Which of 10 crystals that contain aluminium has a formation energy of -0.943 eV/atom, within 0.050 eV/atom? The formation energy is calculated with PBEsol in VASP 6.6.1, one candidate at a time. Earlier calculations give the mean nearest-neighbour distance for each candidate, as listed below.

```json
[
  {"candidate": "Sc6AlInN8 (Cm)", "mean nearest-neighbour distance (Å)": 2.1926},
  {"candidate": "Al2In3SbAs4 (Cm)", "mean nearest-neighbour distance (Å)": 2.5496},
  {"candidate": "Al4In2As3P3 (P3m1)", "mean nearest-neighbour distance (Å)": 2.4455},
  {"candidate": "AlGa2N3 (Pm)", "mean nearest-neighbour distance (Å)": 1.9134},
  {"candidate": "Al4Ni2RhIr (Pmm2)", "mean nearest-neighbour distance (Å)": 2.4983},
  {"candidate": "AlGa2Ag3O6 (C2/m)", "mean nearest-neighbour distance (Å)": 1.9760},
  {"candidate": "AlMo4S8 (F-43m)", "mean nearest-neighbour distance (Å)": 2.3088},
  {"candidate": "Al5InSb2As4 (Pmm2)", "mean nearest-neighbour distance (Å)": 2.5253},
  {"candidate": "Al2Ga2BiSb3 (Pmm2)", "mean nearest-neighbour distance (Å)": 2.6675},
  {"candidate": "Al3Ga2As3P2 (Cm)", "mean nearest-neighbour distance (Å)": 2.3919}
]
```

Previous results for crystals that contain aluminium suggest a link: a larger mean nearest-neighbour distance mostly comes with a higher formation energy. The choice of candidates follows this. Al3Ga2As3P2 is calculated first. The result is -0.421 eV/atom. Too high. The search moves to a smaller mean nearest-neighbour distance and takes Sc6AlInN8 (2.1926 Å). Its result is -1.665 eV/atom. The last two results, on a straight line, point to a mean nearest-neighbour distance of about 2.3083 Å. Among those left, AlMo4S8 is closest with 2.3088 Å. Its result is -0.929 eV/atom. This is the crystal the search was aiming for.